At which biaxial strain in the (0001) plane does the density of MgZn3O4 (P3m1) reach 5.03 g/cm³, within 0.01 g/cm³? Calculations with PBEsol in VASP 6.6.1 answer this. Runs are possible at -2, -1, 0, +1 and +2 % and at no other setting.

The search begins with a run at +1 %, which gives 4.93 g/cm³. It is known that stretching a crystal usually lowers its density. Since the value so far is too low, this points the search toward 0 %, and that setting gives 4.98 g/cm³.

A linear estimate based on the last two runs gives about -1.0 %. Running at the nearest setting, -1 %, yields 5.03 g/cm³. That result is close enough to 5.03 g/cm³, and the search stops after three runs.